**Adjusting biaxial strain in the (100) plane to set the volume per atom of ZrGe3O8 (C222)**

This search determines the biaxial strain in the (100) plane that brings the volume per atom of ZrGe3O8 (C222) to 10.86 Å³, within 0.02 Å³. Calculations use rigid-ion Morse and are performed in LAMMPS. Runs are available only at the following settings: -3, -2, -1 and 0 %.

First run: setting -1 %, result 11.11 Å³. Because stretching a crystal usually gives it more volume, and the value obtained so far is too high, the search moves to -2 %. This run gives 10.98 Å³. Assuming a linear dependence between the last two runs gives -2.9 %. The closest setting available, -3 %, yields 10.86 Å³. This value lies within the tolerance around the target of 10.86 Å³, so the search stops here.